The task is to locate the strain along [0001] under uniaxial stress at which ZrVCN (R3m) reaches a volume per atom of 10.643 Å³, with a tolerance of 0.004 Å³. Calculations were done with SevenNet-l3i5 in SevenNet 0.13.0. Runs are available only at -1, -0.5, 0, +0.5 and +1 %.

A first calculation at 0 % returns 10.666 Å³. So far the value is too high, and stretching a crystal usually gives it more volume. On that basis −0.5 % is next. Outcome: 10.645 Å³. This lies within tolerance of the target of 10.643 Å³, and the search ends after two runs.